**A crystal with a target minimum direct gap among crystals that contain silicon**

The question is which of 11 crystals that contain silicon has a minimum direct gap of 2.33 eV, within 0.10 eV. The minimum direct gap is calculated with PBEsol in FLEUR MaX-R8.1, one candidate at a time. These values rest on structures relaxed with PBE. The table gives the known mean atomic mass of each candidate.

```
candidate  structure  mean atomic mass (u)
SiC7           P-43m                    14
Si5PbN8         R-3m                    33
Si5SnC6         P3m1                    28
Si4SnC5          R3m                    29
ZnIn2SiO6        R-3                    42
SiPbC2         P-4m2                    65
HfSi3O8         C2/m                    33
TiSiO4         F-43m                    23
Si3SnO8         C2/m                    28
Si9Sn            I-4                    37
SiGe2SnO8       Pmmm                    35
```

Earlier results for crystals that contain silicon show that those with a higher mean atomic mass mostly have a smaller minimum direct gap. I used this to choose the candidates.

The search begins with SiC7, whose minimum direct gap is 2.76 eV. That is too high, so the next candidate has a higher mean atomic mass: TiSiO4, at 23 u. It gives 4.24 eV. Contrary to expectation from mean atomic mass, the result for TiSiO4 lies further from the target. The search continues with another candidate. Since the value is too high, the next choice is ZnIn2SiO6, whose mean atomic mass is higher at 42 u. The result is 1.54 eV. Since the value is too low, the next choice is Si5PbN8, whose mean atomic mass is lower at 33 u. The result is 0.94 eV. Against the rule of thumb, Si5PbN8 moved the value away from the target. The mean atomic mass evidently does not decide alone. I continued from there. Since the value is too low, the next choice is Si5SnC6, whose mean atomic mass is lower at 28 u. The result is 2.38 eV. This crystal is the one being sought, so the search ends after five runs.